Identifying, among crystals of space group I4mm that contain chlorine, a crystal with a given band gap

Which of 9 crystals of space group I4mm that contain chlorine comes to a band gap of 0.87 eV, within 0.20 eV, was determined through successive PBE calculations in Quantum ESPRESSO, one candidate per run. The table below lists the candidates together with their volume per atom, taken from earlier calculations.

| candidate | volume per atom (Å³) |
|---|---|
| Y4Br3ClO4 | 22.4 |
| BaSr3Cl4F4 | 21.4 |
| Cs2InSbBrCl5 | 37.6 |
| Cs2YInBrCl5 | 38.7 |
| Ba3SrCl4F4 | 23.3 |
| Cs2ScInBrCl5 | 35.6 |
| Cs2InBiBrCl5 | 39.1 |
| Cs2InBiBr5Cl | 42.0 |
| Y4BrCl3O4 | 20.7 |

Earlier results for crystals of space group I4mm that contain chlorine show that those with a larger volume per atom mostly have a smaller band gap, and this trend guided the choice.

For Y4BrCl3O4, the first crystal calculated, the band gap is 4.89 eV. The value being too high, the search turns to Cs2InBiBrCl5, which has a larger volume per atom (39.1 Å³). Its calculated value is 1.41 eV. According to a linear estimate, the target corresponds to a volume per atom of about 42.0 Å³. The candidate closest to this among those left is Cs2InBiBr5Cl (42.0 Å³), with a result of 0.94 eV. Its result meets the target of 0.87 eV within the tolerance, which identifies it as the crystal sought.